### Setting the biaxial strain in the (0001) plane to reach a chosen band gap in Al4Sb3As (R3m)

The task is to set the biaxial strain in the (0001) plane so that the band gap of Al4Sb3As (R3m) is 0.272 eV, give or take 0.020 eV. We use PBEsol calculations in the unnamed plane-wave code. Only the following settings are possible for the runs: 0, +1, +2 and +3 %.

At 0 %, the first run gives 0.413 eV. The search started at one end of the range, and the result was too high. That leaves only the settings on one side. I chose +1 % for the next run. The result was 0.374 eV. A linear estimate from the last two runs gives about +3.6 %. The closest setting we have is +3 %. The run there gives 0.239 eV. Since the target is between the values at +1 % and +3 %, we run at +2 %. This gives 0.332 eV. +2 % and +3 % are neighbouring settings. Their results enclose the target of 0.272 eV. Still, both miss the tolerance. The nearer result is for +3 %, at 0.239 eV. A straight line between them meets the target at about +2.6 %.